## Identification of a crystal with a specified electron affinity among films with (11-20) faces that contain phosphorus

Which of 12 films with (11-20) faces that contain phosphorus has an electron affinity of 4.507 eV, within 0.050 eV? Candidates were calculated one at a time using LDA in VASP. Before these calculations, all structures were relaxed with r2SCAN. Previously calculated band gaps of the candidates are listed below.

```
candidate          crystal structure    film  band gap (eV)
AlGa3InP5(11-20)                 R3m   7.8 Å            1.2
Al4SbAsP2(11-20)                 R3m   4.1 Å            1.9
B2PN(11-20)                      R3m   7.2 Å            0.2
Al2SbP(11-20)                   P3m1  14.3 Å            0.7
In2AsP(11-20)                    R3m   8.5 Å            0.9
Al4GaAsP4(11-20)                 R3m   7.8 Å            1.3
Al2GaIn2P5(11-20)                R3m   4.0 Å            2.0
Ga2PN(11-20)                     R3m   7.0 Å            1.0
In3AsPN(11-20)                  P3m1   7.9 Å            0.6
Al2In2P3N(11-20)                P3m1   9.6 Å            0.7
B3AsP2(11-20)                   P3m1   9.8 Å            0.3
Al3GaP2N2(11-20)                P3m1   8.7 Å            0.9
```

Among films with (11-20) faces that contain phosphorus, earlier data showed band gap and electron affinity mostly moving in opposite directions: a larger band gap usually meant a smaller electron affinity. Candidates were picked accordingly. The search started with Al2GaIn2P5(11-20), which gave 3.939 eV. With the result too low, the search moved to a smaller band gap: Al4GaAsP4(11-20) (1.3 eV), which gave 4.500 eV. The result met the target of 4.507 eV within the tolerance, so this was the crystal being sought.